Which of 9 films with (11-20) faces that contain sulfur has a surface energy of 0.09 J/m², within 0.01 J/m²? We calculate the surface energy with r2SCAN in the unnamed code, one candidate at a time.

For each candidate, the mean nearest-neighbour distance is known from earlier calculations, as shown in the table.

| candidate | crystal structure | film | mean nearest-neighbour distance (Å) |
|---|---|---|---|
| KBiS2(11-20) | R-3m | 8.2 Å | 2.7155 |
| ZnBe3Te2S2(11-20) | R3m | 5.8 Å | 2.2024 |
| Hg3TeS2(11-20) | P3m1 | 8.8 Å | 2.5419 |
| Zr2S(11-20) | CdI2 type | 7.0 Å | 2.5342 |
| Sn2SeS(11-20) | R-3m | 4.2 Å | 2.6597 |
| Hg2SeS(11-20) | P3m1 | 6.4 Å | 2.5380 |
| Mg4Se3S(11-20) | P-6m2 | 8.9 Å | 2.5175 |
| CdHgTeS(11-20) | R3m | 4.5 Å | 2.5484 |
| Zn2Cd2SeS3(11-20) | R3m | 4.0 Å | 2.3465 |

For films with (11-20) faces that contain sulfur, a larger mean nearest-neighbour distance mostly goes with a lower surface energy, according to earlier results. This helps us decide which candidate to try.

For Mg4Se3S(11-20), our first candidate, the calculation gives 0.48 J/m². The result is above the target. We therefore pick a crystal with a larger mean nearest-neighbour distance, Sn2SeS(11-20) (2.6597 Å), and get 0.09 J/m². This lies within the tolerance of the target, so we have found our crystal.